# The band gap of crystals that contain arsenic and a search for a set value

Which of 9 crystals that contain arsenic has a band gap of 0.639 eV, within 0.030 eV? The band gap is calculated with PBEsol+SOC in GPAW 26.7.0, one candidate at a time. The geometries are those obtained by relaxing each crystal with r2SCAN.

The mean atomic mass of each candidate is already known and is listed below.

```
candidate,structure,mean atomic mass (u)
TaAs,I4_1md,127.9
Nb2WMoAs4,Pmm2,95.7
Ga4As3P,Amm2,66.8
KAs4BrO6,P6/mmm,42.9
AlIn2AsP2,P3m1,65.6
In8As5P3,Amm2,86.6
GaBAs2,P-4m2,57.6
GaBAs2,R3m,57.6
Nb2AsP,Cm,72.9
```

For crystals that contain arsenic, earlier results link mean atomic mass and band gap: where the mean atomic mass is higher, the band gap is mostly smaller. This trend guides the choice.

First comes TaAs, whose band gap is 0.000 eV.

Below the target: the next choice is In8As5P3, with a lower mean atomic mass of 86.6 u, giving 0.000 eV.

Too low, so we move to a lower mean atomic mass. For Ga4As3P, with 66.8 u, the result is 0.638 eV.

This is the crystal sought. It was found after three runs.